Which of 9 crystals that contain sulfur has a maximum lasting d-shell moment of 0.43 μB, within 0.02 μB? We calculate the maximum lasting d-shell moment for one candidate at a time with PBEsol+DMFT in w2dynamics. The crystal structures come from a prior relaxation with r2SCAN+rVV10. The calculations assume a paramagnet at 600 K.

The table below collects the maximum instantaneous d-shell moment of the candidates from earlier calculations.

```json
[
  {"candidate": "Ti2TeSe2S (P3m1)", "max. instantaneous moment of a d shell (μB)": 1.53},
  {"candidate": "TiNbSe2S2 (P-3m1)", "max. instantaneous moment of a d shell (μB)": 1.71},
  {"candidate": "TiMoSe2S2 (P3m1)", "max. instantaneous moment of a d shell (μB)": 1.76},
  {"candidate": "MoSnS4 (P2/m)", "max. instantaneous moment of a d shell (μB)": 1.87},
  {"candidate": "TiSnS4 (P2/m)", "max. instantaneous moment of a d shell (μB)": 1.41},
  {"candidate": "MnS2 (R-3m)", "max. instantaneous moment of a d shell (μB)": 3.38},
  {"candidate": "Mo2Te2SeS (P3m1)", "max. instantaneous moment of a d shell (μB)": 1.77},
  {"candidate": "ZrMoTe2S2 (P-6m2)", "max. instantaneous moment of a d shell (μB)": 1.74},
  {"candidate": "TiMoTe2S2 (P3m1)", "max. instantaneous moment of a d shell (μB)": 1.78}
]
```

The choice follows a trend in earlier results for crystals that contain sulfur: where the maximum instantaneous d-shell moment is larger, the maximum lasting d-shell moment is mostly larger as well.

The search begins with TiMoTe2S2. Its maximum lasting d-shell moment comes out at 0.17 μB. To bring the result up toward the target, we choose a larger maximum instantaneous d-shell moment: MoSnS4 with 1.87 μB, giving 0.44 μB. That identifies the crystal in question, which ends the search after two runs.